Calculations with GFN1-xTB, performed in tblite, are used to find the biaxial strain in the (0001) plane that brings the minimum direct gap of W4Se5S3 (P3m1) to 1.714 eV within 0.030 eV. The settings accessible to the calculations are restricted to -2, -1, 0, +1 and +2 %.

The search is started at 0 %, which yields 1.553 eV. This value is too low. Since a single run does not show in which direction the setting must be changed, a second calculation is performed at +2 %, which gives 1.262 eV. The last two runs define a straight line that meets the target near -1.1 %. The closest setting that can be used is -1 %, which gives 1.718 eV. This result meets the target within the tolerance. The search was accordingly concluded, three runs having been made in all.